**Which pressure brings CaS (rock salt) to the target density?**

The aim is to find the pressure at which CaS (rock salt) reaches a density of 2.58 g/cm³, to within 0.01 g/cm³. We use r2SCAN calculations, run in VASP. The settings we can compute are limited to 0, 0.5, 1, 1.5 and 2 GPa.

The starting point is 2 GPa, with a result of 2.66 g/cm³. The value so far is too high. Since pressure raises the density, the next setting to try is 1.5 GPa, which gave 2.64 g/cm³.

The linear estimate from the last two runs is about 0.00 GPa. The nearest setting we can use is 0 GPa, and it gives 2.58 g/cm³. This is close enough to the target of 2.58 g/cm³, and the search ends after three runs.